The goal is a crystal with a band gap of 0.85 eV. A deviation of up to 0.05 eV is accepted. There are 10 crystals that contain nitrogen to choose from. We calculate them one by one with PBEsol in GPAW. All structures were first relaxed with PBE. The calculations here used those structures.

The mean atomic mass of each candidate is already known. The table lists it.

```
candidate            mean atomic mass (u)
Ta3Nb3P2N4 (P1)                     78.30
ScAlN2 (I4_1/amd)                   24.99
YAl2In3N6 (Cm)                      47.61
TaInN2F2 (P-4m2)                    60.30
Al3GaIn2P5N (P31m)                  45.77
Sc2Al2GaInN6 (C2)                   34.37
In5AsP3N (P1)                       75.60
HfTi2N3 (C2/m)                      52.71
Hf2Ti2CN (Pm)                       79.79
Sc2Al2GaInN6 (Amm2)                 34.37
```

Among crystals that contain nitrogen, earlier results link a higher mean atomic mass to a smaller band gap in most cases. This guides the search. We start with HfTi2N3. The calculated band gap is 0.00 eV. The value falls short of the target. A lower mean atomic mass is called for. ScAlN2 has 24.99 u and gives 0.86 eV. This is the crystal that was looked for. The search took two runs.